## Finding the share of Ga replaced by Al that gives InGaZnO4 (R3m) a chosen volume per atom

This search looks for the share of Ga replaced by Al that gives InGaZnO4 (R3m) a volume per atom of 11.379 Å³, to within 0.020 Å³. Each run is a PBEsol calculation in VASP. The possible settings are 0, 33.3, 66.7 and 100 %. Values between them were not calculated.

The first run is made at 100 %. The result is 11.236 Å³. A result that is too low at an extreme setting leaves settings on one side only. The search therefore continued with 66.7 %. This run gave 11.392 Å³. The value is within the tolerance of the target, so the search stopped. Interpolating between the runs, exactly 11.379 Å³ corresponds to about 69.5 %.